The question was which of 10 crystals that contain phosphorus had a minimum direct gap of 7.046 eV, within 0.200 eV. We calculated the minimum direct gap one candidate at a time, with DD-RSH-CAM in VASP 6.6.1. The geometries came from an earlier relaxation with r2SCAN. For every candidate the mean atomic mass was on hand from the start, listed in the table below.

| candidate | structure | mean atomic mass (u) |
|---|---|---|
| InPSe2S2 | C2 | 61.31 |
| Mg2PN3 | Cmc2_1 | 20.27 |
| Ge2PN3 | P2_1 | 36.38 |
| CuAu2PS4 | I-4 | 77.09 |
| Ga4AsP3 | R3m | 55.84 |
| Ba3P2O8 | R-3m | 46.30 |
| Al3InP4 | I-42m | 39.96 |
| InP | P4_2/mnm | 72.90 |
| Al2GaInP4 | Amm2 | 45.30 |
| ScPSe2S2 | C2 | 49.67 |

We relied on a trend from earlier results for crystals that contain phosphorus: a higher mean atomic mass mostly came with a smaller minimum direct gap. We picked CuAu2PS4 to start with, and it came out at 1.705 eV. That was too low, so the next crystal had a lower mean atomic mass. It was Al3InP4, with 39.96 u, and it gave 2.426 eV. To bring the value up, the next pick had a lower mean atomic mass. It was Mg2PN3, whose mean atomic mass was 20.27 u, and the result was 6.910 eV. This was the crystal we wanted, so we stopped there.